At which pressure does the mean nearest-neighbour distance of TiNiSn (half-Heusler) come to 2.546 Å, give or take 0.002 Å? We answer this with MACE-MPA-0 runs in MACE. The available settings are limited to 0, 2.5, 5 and 7.5 GPa, and the answer must be sought among these.

Starting point 0 GPa, result 2.576 Å. 5 GPa is the next setting to try, since the current value is too high and pressure usually brings the atoms closer together. It comes out at 2.546 Å. That is within the tolerance, so the search stops here after two runs.